The question addressed here is which of 14 crystals that contain nitrogen has a transverse speed of sound of 4.27 km/s, within 0.09 km/s. The transverse speed of sound is calculated for one candidate at a time with SevenNet-0 in SevenNet 0.13.0.

For all candidates, the mean atomic mass is available beforehand and appears in the table that follows.

| candidate | structure | mean atomic mass (u) |
|---|---|---|
| Hf4CN3 | C2/m | 96 |
| YSc4InN6 | C2/m | 39 |
| ZrTaVN3 | P-6 | 61 |
| GaInAsN | P3m1 | 68 |
| Nb4CN3 | Cmmm | 53 |
| Sc7AlN8 | C2/m | 28 |
| ZrHf2NbN4 | P4/mmm | 75 |
| ZrTiNbN3 | Imm2 | 46 |
| In3SbAsN | P3m1 | 93 |
| Ti2INF2 | Pmmm | 46 |
| Ge3Sn3N8 | R-3m | 49 |
| TaMoN2 | Imm2 | 76 |
| Hf2CN4 | P-3m1 | 61 |
| Si3Sn3N8 | C2 | 39 |

Prior results for crystals that contain nitrogen suggest that the transverse speed of sound is mostly lower where the mean atomic mass is higher, and the search makes use of this relation. For Hf2CN4, the first candidate, the transverse speed of sound is found to be 1.97 km/s. This result is too low, so a crystal with a lower mean atomic mass is taken next: Sc7AlN8, whose mean atomic mass is 28 u. It gives 5.00 km/s. Because this value is above the target, the next calculation concerns Ti2INF2, whose mean atomic mass is higher, at 46 u. It returns 3.20 km/s. As the result is too low, YSc4InN6 is chosen next, its mean atomic mass of 39 u being lower. It produces 4.23 km/s. This crystal thus satisfies the condition of the search, which ends here.